Picking a crystal by band gap among crystals of space group I4/mcm

Among 11 crystals of space group I4/mcm, I looked for one with a band gap of 3.9 eV, give or take 0.2 eV. Each candidate was calculated separately with HSE06 in VASP. The structures themselves come from an earlier relaxation with PBEsol, not with the method used here. The mean atomic mass is already known for every candidate:

| candidate | mean atomic mass (u) |
|---|---|
| NaAlTe2 | 76 |
| SnS2 | 61 |
| CaMoO3 | 37 |
| NaInTe2 | 98 |
| BaZrO3 | 55 |
| NaGaTe2 | 87 |
| SrSnO3 | 51 |
| Ba3TiO5 | 60 |
| InTlTe2 | 144 |
| KHF2 | 20 |
| CaTiO3 | 27 |

Looking at earlier results for crystals of space group I4/mcm, those with a higher mean atomic mass tend to have a smaller band gap. I used that to pick candidates. Starting with NaInTe2, the calculated band gap is 1.3 eV. Too low means going to a lower mean atomic mass. For SnS2 (mean atomic mass 61 u) the result is 0.0 eV. SnS2 went in the opposite direction to what the mean atomic mass suggested, so the mean atomic mass is only a rough guide. Since the result is below the target, I picked a crystal with a lower mean atomic mass, CaTiO3 with 27 u, and got 3.8 eV. It's within the tolerance, so this is the one. Total: three runs.